This record asks which of 8 crystals of space group I-42m has a minimum direct gap of 0.62 eV, to within 0.06 eV. The minimum direct gap is calculated for one candidate at a time with LDA in SIESTA. Geometry relaxation was done separately with PBE, and the resulting structures were used as they stood. Known values of mean atomic mass for all candidates:

| candidate | mean atomic mass (u) |
|---|---|
| Tl2CdSnTe4 | 143.8 |
| Y2ZnSe4 | 79.9 |
| Sc2ZnSe4 | 67.3 |
| ZnAl2Se4 | 62.2 |
| ZnGa2Se4 | 74.4 |
| GaHgSe2 | 107.1 |
| Li3PS4 | 22.5 |
| ZnIn2Se4 | 87.3 |

Earlier results for crystals of space group I-42m show that those with a higher mean atomic mass mostly have a smaller minimum direct gap, and this guided the choice of candidates.

First candidate: Tl2CdSnTe4, 0.50 eV. To bring the value up, a candidate with a lower mean atomic mass is needed. GaHgSe2, whose mean atomic mass is 107.1 u, gives 0.63 eV. The search ends with this crystal, whose result is within the tolerance.